For AlAs (zinc blende), the biaxial strain in the (001) plane required to bring the density to 3.652 g/cm³, within 0.006 g/cm³, was established by a series of PET-OMat-S calculations with UPET. The available settings are restricted to -1.5, -0.75, 0, +0.75 and +1.5 %.

A first run at +1.5 % gave 3.538 g/cm³. The value obtained so far was too low. Since stretching a crystal usually lowers its density, the search moved to 0 %, which gave 3.592 g/cm³.

The target is reached at about −1.67 % according to a straight line through the last two results. At −1.5 %, the closest available setting, 3.652 g/cm³ was found. Agreement within the tolerance was thereby reached after three runs, and the search was ended.